Tuning the volume per atom of MnO (R-3m) by strain along [11-20] under uniaxial stress

Which strain along [11-20] under uniaxial stress gives MnO (R-3m) a volume per atom of 10.43 Å³ within 0.01 Å³? Calculations with PBEsol in VASP answer this. Runs are restricted to -2, -1, 0, +1 and +2 %, with no intermediate settings possible.

The first run, at 0 %, gives 10.40 Å³. The value so far is too low. Since stretching a crystal usually gives it more volume, the next run uses +2 %, which gives 10.46 Å³. A straight line through the last two runs reaches the target at about +1.0 %. The nearest available setting is +1 %, which gives 10.43 Å³. The tolerance is met, and the search concludes.